Finding the pressure at which Mg2SiO4 (I4/mmm) reaches a target minimum direct gap

For Mg2SiO4 (I4/mmm), which pressure brings the minimum direct gap to 4.38 eV, within 0.02 eV? We calculate it with PBE, using VASP. The available runs are at 0, 2.5, 5 and 10 GPa only.

At 0 GPa the result is 4.27 eV. The first run used a setting at the end of the range. Its result was too low. Only settings on one side remain. The next run uses 5 GPa. It gives 4.48 eV. The linear estimate from the last two runs is about 2.6 GPa. The nearest setting we can use is 2.5 GPa: 4.38 eV. That is inside the tolerance. No further runs are needed.